## Tuning the surface energy of TaSiC2 (P6_3mc) through the thickness of a film with (10-10) faces

The surface energy of TaSiC2 (P6_3mc) depends on the thickness of a film with (10-10) faces. We look for the thickness of a film with (10-10) faces that gives 1.787 J/m², within 0.009 J/m². For this we run PBEsol calculations in GPAW 26.7.0. The runs are limited to 5.5, 8.3, 11.1 and 13.9 Å.

We start at 5.5 Å. The result is 1.895 J/m². The first run sits at one end of the available settings. Its value is too high. Settings on one side remain to be tried. Next comes 11.1 Å, with a result of 1.782 J/m². This result matches 1.787 J/m² within the tolerance. So the search is complete.